For BaTiO3 (cubic perovskite), I look for the strain along [110] under uniaxial stress at which the volume per atom comes to 12.574 Å³, within 0.008 Å³, using r2SCAN in the unnamed code. The available runs cover -2.4, -1.6, -0.8 and 0 %, with nothing in between.

At 0 %, the first run comes out at 12.743 Å³.

The value so far is too high. Since stretching a crystal usually gives it more volume, I move to -0.8 %, which gives 12.687 Å³.

Drawing a straight line through the last two results, I expect the target near -2.41 %. I run the nearest available setting, -2.4 %, and get 12.578 Å³.

This lies within the tolerance, so I stop the search.